## The minimum direct gap as a criterion for choosing among crystals that contain sulfur

The task is to find a crystal with a minimum direct gap of 2.39 eV, within 0.09 eV, among 17 crystals that contain sulfur. Each candidate is calculated separately with HSE06@PBE in GPAW. A separate relaxation with PBEsol supplied the crystal structures. We know the mean atomic mass of all candidates beforehand. It is given in the table.

| candidate | mean atomic mass (u) |
|---|---|
| Cd4HgS5 (P6_3mc) | 81.1 |
| Cd3HgSeS3 (P3m1) | 89.1 |
| BaS3 (P-42_1m) | 58.4 |
| K2S (Pnma) | 36.8 |
| ZrHfS4 (P2_1/c) | 66.3 |
| Ge3TeSeS (I4mm) | 76.1 |
| SrWS4 (I4_1/a) | 66.6 |
| K5AgS3 (P-62m) | 44.4 |
| Bi2SO2 (P-3m1) | 96.4 |
| Al2PbS4 (Cccm) | 55.6 |
| RbBiS2 (R-3m) | 89.6 |
| Si2Se3S (C2) | 54.2 |
| Na5YSe2S2 (P2_1) | 42.6 |
| SiSeS (P1) | 46.4 |
| Na2Zn2S3 (P2_1/c) | 39.0 |
| Mg3CdSe2S2 (Cmm2) | 50.9 |
| HgPb2S3 (P3m1) | 118.5 |

Among crystals that contain sulfur, a higher mean atomic mass has in earlier results mostly gone together with a smaller minimum direct gap. The search draws on this tendency. For Al2PbS4, the first candidate, the calculation yields 3.52 eV. The next candidate, Cd4HgS5, has a higher mean atomic mass of 81.1 u, since the last result was too high. It gives 1.57 eV. A linear estimate gives a mean atomic mass of about 70.4 u for the target. Of the candidates left, SrWS4 lies closest, at 66.6 u. It gives 2.15 eV. By a linear estimate from the last two results, the target corresponds to a mean atomic mass near 60.6 u. The closest remaining candidate is BaS3 (58.4 u), which yields 2.40 eV. With this result the target is met within the tolerance. This crystal is the answer, and the search took four runs.